Calculations with HSE06@PBE in GPAW were used to find the biaxial strain in its plane at which GeS (single layer) has a band gap of 2.539 eV, within 0.020 eV. The calculations used structures that had previously been relaxed with PBE. The calculations are limited to -2, -1, 0, +1 and +2 %.

A first calculation at 0 % yielded 2.328 eV. Since one run alone gives no direction and the value was too low, a second run followed at -1 %. It yielded 2.168 eV. Drawing a straight line through the last two results gives about +1.3 % for the target. The closest setting available, +1 %, gave 2.532 eV. This meets the tolerance. In total, the search required three runs.